**Reaching a target maximum zone-centre vibration frequency in Ga4BiSb3 (Pmm2) by varying the share of Ga replaced by Al**

Which share of Ga replaced by Al gives Ga4BiSb3 (Pmm2) a maximum zone-centre vibration frequency of 316 cm⁻¹, within 3 cm⁻¹? We find out by calculation with PBEsol in VASP. Only the settings 0, 25, 50, 75 and 100 % are open to us.

The starting point is 0 %. There the value is 213 cm⁻¹. The first run used an extreme setting. Its value is too low. Only settings on one side remain. The next run uses 50 %. It gives 315 cm⁻¹. The result is close enough to 316 cm⁻¹. The search is complete after two runs.